Searching among crystals that contain niobium for a set value of minimum direct gap

The goal is to find, among 12 crystals that contain niobium, a crystal with a minimum direct gap of 2.485 eV. A deviation of 0.060 eV is accepted. The minimum direct gap of each candidate is computed separately with HSE06 in Quantum ESPRESSO 7.5. Structural relaxation was done separately, using PBEsol. Each candidate's mean atomic mass is already known. The table below shows these values.

```
candidate  structure  mean atomic mass (u)
LiNbO3          C2/m                 29.57
LiNbF6           R-3                 26.73
LiNbCl6          R-3                 39.07
Ta2NbVO10         Cm                 47.55
LiNbO3          Amm2                 29.57
RbNbO3          Amm2                 45.27
YNbO4          P-4m2                 40.97
KNaNb2O6        Pmm2                 34.39
KCaZrNbO6      F-43m                 35.93
KNbO3           Amm2                 36.00
ScNbO4         P-4m2                 33.64
NaNbO3          Amm2                 32.78
```

Earlier results indicate a rule for crystals that contain niobium. Those with a higher mean atomic mass mostly show a smaller minimum direct gap. The search relies on this rule.

1. The calculation for ScNbO4 comes first. It yields 3.580 eV.
2. Too high, so we move to a higher mean atomic mass. The candidate is LiNbCl6, at 39.07 u. The calculation yields 3.273 eV.
3. The target is lower than this result. A candidate with a higher mean atomic mass is therefore chosen. RbNbO3, at 45.27 u, gives 4.348 eV.
4. RbNbO3 does not follow the rule of thumb. Its result lies further from the target, so other factors besides mean atomic mass matter. Since the value exceeds the target, Ta2NbVO10 follows, with a higher mean atomic mass (47.55 u) and a result of 2.506 eV.

This crystal meets the requirement. The search ends after four runs.